Finding the biaxial strain in the (0001) plane that gives HfVCN (R3m) a chosen volume per atom

The volume per atom of HfVCN (R3m) is to be brought to 9.998 Å³, within 0.010 Å³, by a suitable choice of biaxial strain in the (0001) plane. The calculations use PBEsol in VASP 6.6.1. The choice is limited to -1.5, -1, -0.5 and 0 %, since these are the only settings at which runs can be made.

The search starts at 0 %, with a result of 10.198 Å³. It is known that stretching a crystal usually gives it more volume. As the value obtained so far is too high, the search moves to -1 %, and the result there is 10.061 Å³. A straight line through the last two runs reaches the target at about -1.46 %. The nearest available setting is -1.5 %, which gives 9.993 Å³. This meets the target of 9.998 Å³ within the tolerance, and no further runs are needed.